Tuning the density of NbS2 (P6_3/mmc) by pressure

The question addressed is which pressure gives NbS2 (P6_3/mmc) a density of 4.77 g/cm³ to within 0.03 g/cm³. The answer comes from a series of rev-vdW-DF2 calculations in Quantum ESPRESSO. The available settings are 0, 2, 4, 6 and 8 GPa, and runs at any other setting are not possible.

Starting at 0 GPa, the workflow obtains 4.45 g/cm³. It is known that pressure raises the density. With the value so far too low, the workflow continues on the side this indicates and calculates 4 GPa, which yields 4.79 g/cm³. This result lies within the tolerance around the target of 4.77 g/cm³, so the search stops here after two runs.